Screening crystals of space group Pm-3m for a target elastic constant C11

This search looks for an elastic constant C11 of 156.58 GPa, within 20.00 GPa, among 11 crystals of space group Pm-3m. Each candidate is calculated in turn, using MACE-MPA-0 in MACE 0.3.16.

Below is the volume per atom for each candidate. These values come from earlier calculations.

```
candidate	volume per atom (Å³)
Ba3GeO	31.43
Sr3GaO	27.06
Nb15Ga	17.98
Fe3PdN	11.29
Sc3InB	20.12
Ti3NiSi8	16.43
Ca3GaO	22.24
Ba3GaO	32.73
TaNb3N4	11.04
Mn3InC	12.68
HfNb3N4	11.22
```

For crystals of space group Pm-3m, earlier results link the two properties. Those with a larger volume per atom mostly have a lower elastic constant C11. The next candidate is chosen on this basis.

First candidate: Ba3GeO. Result: 78.58 GPa. Below the target, so we move to a smaller volume per atom. Sr3GaO has 27.06 Å³ and gives 62.32 GPa. Sr3GaO goes the wrong way. The volume per atom alone does not decide the result. We continue. To bring the value up, the next candidate has a smaller volume per atom: Ca3GaO (22.24 Å³). The result is 76.94 GPa. This falls short. The next candidate, Sc3InB, has a smaller volume per atom of 20.12 Å³. Its result is 151.38 GPa. This is the crystal the search looked for.